Band gap of Al3AsP2 (Pmm2) versus shear strain between [001] and [100]: search for a target value

The aim is to find the shear strain between [001] and [100] at which the band gap of Al3AsP2 (Pmm2) reaches 1.166 eV, within 0.006 eV. Calculations with PBEsol in SIESTA are used. All structures had been relaxed with PBE before these calculations. Results can be obtained for 0, +1.2, +2.4 and +3.6 %, but not for intermediate or other settings.

The run at +1.2 % comes first and gives 1.150 eV. Since the value is too low and one point gives no direction, +2.4 % is tried next, giving 1.103 eV. That step led away from the target. Reversing to 0 % gives 1.164 eV. The result meets the target of 1.166 eV within tolerance, so the search stops here, after three runs.

The runs, listed in the order in which they were made:

```json
[
  {"strain (%)": 1.2, "band gap (eV)": 1.150},
  {"strain (%)": 2.4, "band gap (eV)": 1.103},
  {"strain (%)": 0, "band gap (eV)": 1.164}
]
```